### Which biaxial strain in the (0001) plane gives PdTe2 (CdI2 type) the right Fermi velocity

Here we're looking for the biaxial strain in the (0001) plane that gives PdTe2 (CdI2 type) a Fermi velocity of 7.04 ×10⁵ m/s, within 0.02 ×10⁵ m/s. The calculations are done with PBEsol in FLEUR MaX-R8.1. We can only run it at -3, -2, -1 and 0 %, so those are the settings to pick from.

The first run, at -2 %, gives 6.91 ×10⁵ m/s. The value is below the target, but one run doesn't tell us which way to move. At 0 % we get 6.67 ×10⁵ m/s. A straight line through the last two runs hits the target at about -3.1 %. The nearest setting we can use is -3 %, which gives 7.05 ×10⁵ m/s. This is close enough to 7.04 ×10⁵ m/s, within the tolerance, so the search is done after three runs.